Using the unnamed code with PBEsol, we calculate the density of states near the Fermi level of 12 films that contain molybdenum, one at a time, until one reaches 0.70 states/eV per atom within 0.04 states/eV per atom. The table below lists the mean nearest-neighbour distance for every candidate, taken from earlier calculations.

```
candidate	crystal structure	film	mean nearest-neighbour distance (Å)
V6Mo(11-20)	R-3	5.6 Å	2.44
TaMoN(110)	P4/nmm	8.7 Å	2.12
NiPtMo(100)	Imm2	6.7 Å	2.53
AgMo(010)	P2_1/m	12.3 Å	2.54
RuMo(11-20)	WC type	4.1 Å	2.52
MoAs2(010)	C2/m	9.8 Å	2.53
MoSiC2(11-20)	P3m1	6.2 Å	1.87
Ti2Ta5W5Mo3(100)	–	8 Å, Ti at the surface	2.61
WMo5(100)	P2/m	8.1 Å	2.56
TaWMoP3(010)	Amm2	6.5 Å	2.45
VMoN2(11-20)	P-6m2	5.6 Å	1.97
Mo6C5(110)	C2/m	13.2 Å	2.04
```

Earlier results for films that contain molybdenum show that those with a larger mean nearest-neighbour distance mostly have a higher density of states near the Fermi level, which guides our choice among them.

VMoN2(11-20) comes first, and its density of states near the Fermi level is 0.60 states/eV per atom.

Since the value falls short, we try Mo6C5(110), whose mean nearest-neighbour distance is larger at 2.04 Å. It gives 0.44 states/eV per atom.

For Mo6C5(110), the value went the wrong way despite its mean nearest-neighbour distance, which shows that other factors matter too. The search goes on. Since the value falls short, we try TaMoN(110), whose mean nearest-neighbour distance is larger at 2.12 Å. It gives 0.48 states/eV per atom.

The last two results point, on a straight line, to a mean nearest-neighbour distance of about 2.56 Å. The nearest remaining crystal is WMo5(100), with 2.56 Å, giving 0.75 states/eV per atom.

Drawing a straight line through the latest two results gives a mean nearest-neighbour distance of about 2.48 Å. We calculate TaWMoP3(010) (2.45 Å) and obtain 0.74 states/eV per atom.

That matches the target of 0.70 states/eV per atom, so this is the crystal sought.